## The pressure at which Na2LiS3 (Amm2) reaches a given mean nearest-neighbour distance

To find the pressure at which Na2LiS3 (Amm2) has a mean nearest-neighbour distance of 2.42 Å (within 0.01 Å), calculations were run with PBE using VASP. The data set contains runs for 0, 1.5, 3 and 4.5 GPa, and for no other settings.

Starting at 0 GPa, the calculation gives 2.47 Å. At this point the value is too high. The search continues on the side given by the fact that pressure usually brings the atoms closer together, which leads to 3 GPa and a result of 2.44 Å. The last two runs define a straight line that meets the target at about 5.0 GPa. The nearest setting available is 4.5 GPa, where the calculation gives 2.42 Å. Since this falls within the tolerance, the search is complete.